**Searching crystals of space group P3m1 for a target Debye temperature**

We look for a crystal with a Debye temperature of 328.0 K, give or take 20.0 K, among 11 crystals of space group P3m1. The Debye temperature is computed for one candidate after another, with SevenNet-0 in SevenNet. For each candidate, the mean nearest-neighbour distance from earlier calculations is as follows.

```
candidate   mean nearest-neighbour distance (Å)
TaNb3CN3                                 2.0101
Mn2HgTe2Se                               2.6847
FeCo4Ni                                  2.4519
BaSrPbF6                                 2.5634
VW7N8                                    2.1305
Zn3Te2Se                                 2.5893
NbVCN                                    2.1386
MgNiO2                                   2.1088
AlIn2SbAs2                               2.6046
Cd8Te4SeS3                               2.6633
In3SbAsP                                 2.6536
```

Among crystals of space group P3m1, a larger mean nearest-neighbour distance has mostly gone with a lower Debye temperature in earlier results. We use that to guide the choice.

Our first calculation is for VW7N8 and gives 444.7 K.

The result is too high, so the next mean nearest-neighbour distance should be larger. FeCo4Ni has 2.4519 Å. It gives 394.2 K.

The value lies above the target, and BaSrPbF6, whose mean nearest-neighbour distance of 2.5634 Å is larger, is tried next. The result is 276.7 K.

We are closing this search with no hit. Judging by the results so far and the rule we searched by, the mean nearest-neighbour distance of the wanted crystal should lie between 2.4519 Å and 2.5634 Å. None of the untried candidates has a mean nearest-neighbour distance in that interval. The closest was BaSrPbF6, with 276.7 K.